# Screening films with (11-20) faces for a chosen surface energy

We seek a crystal among 11 films with (11-20) faces with a surface energy of 3.024 J/m², within 0.070 J/m². The surface energy is computed for one candidate at a time. The calculations use PET-OMAD-S in UPET. From earlier calculations we have the following mean nearest-neighbour distances.

```
candidate          crystal structure   film  mean nearest-neighbour distance (Å)
MoN(11-20)                   WC type  5.7 Å                                 2.07
ScVNO(11-20)                     R3m  7.5 Å                                 1.98
Al6Cu3Ir(11-20)                 P3m1  4.1 Å                                 2.46
Ti3AlN4(11-20)                  P3m1  6.4 Å                                 1.88
WSiC2(11-20)                    P3m1  6.2 Å                                 1.88
In3Au2Sn(11-20)                  R3m  7.0 Å                                 2.81
LiBC(11-20)                 P6_3/mmc  6.9 Å                                 1.73
GaIn4SbAs4(11-20)                R3m  4.3 Å                                 2.57
Hg3Te2Se(11-20)                 P3m1  4.5 Å                                 2.67
MgZn4Te5(11-20)                  R3m  6.6 Å                                 2.61
Al2TeC(11-20)                    R3m  3.6 Å                                 2.07
```

The choice rests on earlier results for films with (11-20) faces. There, a larger mean nearest-neighbour distance mostly comes with a lower surface energy. First candidate: MgZn4Te5(11-20), with a surface energy of 0.331 J/m². The value is too low. We choose LiBC(11-20), whose mean nearest-neighbour distance is smaller, at 1.73 Å. It returns 2.991 J/m². This crystal fits. The search is complete after two runs.